### Search for the biaxial strain in the (0001) plane that gives ZnSnO3 (R-3) a target density

Sought: the biaxial strain in the (0001) plane at which the density of ZnSnO3 (R-3) reaches 6.457 g/cm³, within 0.010 g/cm³. This is answered by calculations with PET-OMat-S in UPET 0.3.1. No settings other than 0, +1, +2 and +3 % are available for runs.

A first run at +3 % gives 6.244 g/cm³.

So far the result is too low. It is known that stretching a crystal usually lowers its density. The next setting was therefore +2 %, which gave 6.318 g/cm³.

The last two runs, joined by a straight line, point to about +0.1 %. At 0 %, the nearest available, 6.464 g/cm³ is obtained.

The target is reached within the tolerance, and the search is stopped.